In this part I wanted to find out at which pressure the lattice parameter a of ZnSiN2 (P-6m2) reaches 3.157 Å, within 0.001 Å. To answer this I ran calculations with rev-vdW-DF2 in VASP 6.6.1. Only 0, 1.5, 3 and 6 GPa could be used as settings in my runs.

My first run, at 1.5 GPa, gave 3.172 Å. Because pressure usually shortens the lattice parameters, and my value was too high, I tried 3 GPa next and obtained 3.167 Å. From a linear estimate based on the last two runs, the target should be at about 6.0 GPa. I ran the closest available setting, 6 GPa, and got 3.157 Å. Since this lies within the tolerance, I took it as the final result and stopped.